# Al3InAs2P2 (Pmm2): finding the right pressure for a target lattice parameter b

So for Al3InAs2P2 (Pmm2), we're looking for the pressure where the lattice parameter b comes out at 3.9934 Å, within 0.0010 Å. The runs are r2SCAN, done in VASP 6.6.1. We can't pick any setting we like. We can run at 0, 0.5, 1 and 1.5 GPa, and only there.

Let's begin at 0 GPa. We get 4.0176 Å.

Our value is too high. Because pressure usually shortens the lattice parameters, the next step is 0.5 GPa. It gives 4.0092 Å.

A linear estimate from the last two runs says about 1.44 GPa. Closest available is 1.5 GPa. It gives 3.9933 Å.

That is inside the tolerance. We end the search after three runs.